**Search for a specified surface energy in films with (11-20) faces**

The aim is to find, among 11 films with (11-20) faces, one whose surface energy equals 1.086 J/m² within 0.030 J/m². Candidates are calculated one at a time with PET-OMat-S+D3(BJ), using UPET. The mean nearest-neighbour distance of each candidate is known from earlier calculations and is listed below.

| candidate | crystal structure | film | mean nearest-neighbour distance (Å) |
|---|---|---|---|
| Al2SbAs(11-20) | R3m | 6.3 Å | 2.505 |
| BaSrO2(11-20) | R-3m | 9.6 Å | 2.516 |
| La2ZnP2Te(11-20) | P-6m2 | 6.9 Å | 2.590 |
| Cd5Te4Se(11-20) | R3m | 6.8 Å | 2.746 |
| Rb2PdC2(11-20) | P-3m1 | 8.0 Å | 2.105 |
| MgZnO2(11-20) | R3m | 9.7 Å | 1.937 |
| In4SbAs3(11-20) | P3m1 | 11.1 Å | 2.668 |
| CdTe(11-20) | wurtzite | 7.0 Å | 2.794 |
| Al2AsP(11-20) | R3m | 5.9 Å | 2.365 |
| RbGdS2(11-20) | R-3m | 8.1 Å | 2.810 |
| LiScS2(11-20) | R-3m | 7.4 Å | 2.440 |

Earlier results for films with (11-20) faces show that those with a larger mean nearest-neighbour distance mostly have a lower surface energy. This guides the choice of candidates. The calculation begins with Al2SbAs(11-20) and yields 0.809 J/m². Since the result falls short of the target, the next candidate has a smaller mean nearest-neighbour distance. This is Al2AsP(11-20) (2.365 Å), which gives 1.074 J/m². With a result matching 1.086 J/m², this crystal is the one sought, identified after two runs.